### Na2Bi2SO3 (Imm2): solving for the pressure that yields a given lattice parameter b

We want to find the pressure at which Na2Bi2SO3 (Imm2) has a lattice parameter b of 4.734 Å, give or take 0.003 Å. The runs use PBE in GPAW. The settings available for a run are 0, 1, 2 and 4 GPa, and nothing in between.

Our first setting is 0 GPa, which gives 4.787 Å. The result so far is too high. Since pressure usually shortens the lattice parameters, the next run moves to 1 GPa, which gives 4.772 Å. A linear estimate from the last two runs suggests 3.5 GPa. The nearest setting on offer is 4 GPa, and it gives 4.732 Å. This is within the tolerance of the target, so the search stops here.